Search for the shear strain between [11-20] and [1-100] that gives Ti2SnC (P6_3/mmc) a target mean nearest-neighbour distance

The question is at which shear strain between [11-20] and [1-100] the mean nearest-neighbour distance of Ti2SnC (P6_3/mmc) reaches 2.3366 Å, within 0.0006 Å. Calculations with MACE-MPA-0 in MACE answer it. No runs can be made at settings other than 0, +0.75, +1.5 and +2.25 %.

The first setting is 0 %. It yields 2.3493 Å. Step one took the extreme setting. The value came out too high. This leaves settings on a single side. +1.5 % is chosen next. The result is 2.3407 Å. Drawing a straight line through the last two runs puts the target at about +2.22 %. The run is made at +2.25 %, as close as possible. It gives 2.3365 Å. The tolerance is met. The search concludes with three runs in total.